InS (single layer): the strain along the line at right angles to a shortest lattice vector under uniaxial stress that gives a chosen minimum direct gap

At which strain along the line at right angles to a shortest lattice vector under uniaxial stress does the minimum direct gap of InS (single layer) reach 1.78 eV, within 0.01 eV? Calculations with PBEsol in VASP answer this. Calculations can be done at 0, +0.8, +1.6 and +3.2 % and at no other setting.

The search begins at 0 %, with a result of 2.01 eV. A value that is too high at the outermost setting leaves a single direction open. The search therefore continues with +0.8 % and obtains 1.95 eV. By a linear estimate from the last two runs, the target lies at about +3.07 %. The next run is at +3.2 %, the nearest available setting, and gives 1.78 eV. The result lies close enough to 1.78 eV, so the search stops after three runs.

All runs described in this section are collected in the following table in the order they were carried out.

```
strain (%)	minimum direct gap (eV)
0	2.01
0.8	1.95
3.2	1.78
```